Selecting from lead-doped crystals by substitution energy

The task was to identify, among 11 lead-doped crystals, a crystal with a substitution energy of 3.21 eV ± 0.09 eV. I calculated candidates one by one using PET-OMat-S in UPET 0.3.1.

The table below gives the distance to the site's neighbours of each candidate, taken from earlier calculations.

| candidate | crystal structure | defect | mean distance to neighbours (Å) |
|---|---|---|---|
| Ga5In2P7 | Imm2 | Pb-doped, cell of 28 atoms | 2.652 |
| Cu2ZnSnS4 | I-4 | Pb-doped, cell of 32 atoms | 2.772 |
| Ga3In3As5P | R3 | Pb-doped, cell of 48 atoms | 2.722 |
| Ba2NaLiH6 | Fm-3m | Pb-doped, cell of 40 atoms | 2.288 |
| Ga3InN4 | P3m1 | Pb-doped, cell of 32 atoms | 2.200 |
| GaInP2 | P3m1 | Pb-doped, cell of 36 atoms | 2.635 |
| CdSnAs2 | I-42d | Pb-doped, cell of 32 atoms | 2.755 |
| CaAl2 | cubic Laves | Pb-doped, cell of 48 atoms | 2.985 |
| ZnAl | R-3m | Pb-doped, cell of 32 atoms | 3.023 |
| Al2GaInN4 | P-42m | Pb-doped, cell of 32 atoms | 2.179 |
| AlGaIn3Sb5 | R3m | Pb-doped, cell of 40 atoms | 2.958 |

Earlier results for lead-doped crystals link the two properties: a larger distance to the site's neighbours mostly means a lower substitution energy. I pick the candidate accordingly.

1. I began with Pb-doped AlGaIn3Sb5, whose substitution energy I calculated as 0.72 eV.
2. The result is below the target. Next came Pb-doped Ga3InN4, with a smaller distance to the site's neighbours of 2.200 Å, which gave 3.21 eV.

That matches the target of 3.21 eV within the tolerance, so this is the crystal I was after.